For NbV2N3 (P-6), the mean nearest-neighbour distance is to be brought to 1.985 Å, within 0.001 Å, by varying the biaxial strain in the (0001) plane. Calculations with rSCAN in GPAW supply the values. The accessible settings are limited to 0, +0.75, +1.5 and +2.25 %.

Starting at 0 %, the calculation returns 1.956 Å. It is established that stretching a crystal usually moves its atoms apart. With the value so far too low, the search continues at +1.5 %. The result is 1.975 Å.

By a linear estimate from the two most recent runs, the target lies at about +2.29 %. At +2.25 %, the nearest available setting, the result is 1.985 Å. The search ends here, after three runs. The result is within the tolerance.